Search among crystals that contain chromium for a set density

Search among 13 crystals that contain chromium for a density of 6.15 g/cm³, tolerance 0.30 g/cm³. Method: r2SCAN in VASP, one candidate per run.

The search starts from the known mean atomic mass of each crystal, listed here.

```
candidate  structure  mean atomic mass (u)
CrW2MoC4        Pmm2                    70
Cr3W2N5        P-6m2                    59
Cr2FeS4       spinel                    41
Cr5AlSi4      P4/mmm                    40
CrO         P4_2/mmc                    34
TaCr2       P6_3/mmc                    95
V5CrSi2        P-4m2                    45
HfCr2       P6_3/mmc                    94
Cr3Ge       P6_3/mmc                    57
CrCu2O4         Imma                    35
LaCrO3          R-3c                    48
NbCrW2N4        P3m1                    71
VCrB2           Amm2                    31
```

Earlier results for crystals that contain chromium show that a higher mean atomic mass mostly goes with a higher density. This guides the choice.

First candidate: LaCrO3. Its density is 6.76 g/cm³.

Above target. Next candidate: Cr2FeS4, whose mean atomic mass is lower at 41 u. Result: 3.89 g/cm³.

By a straight line through the last two results, the target lies near 47 u in mean atomic mass. V5CrSi2 is closest at 45 u. It gives 6.02 g/cm³.

The target was 6.15 g/cm³. This crystal meets it, so the search stops.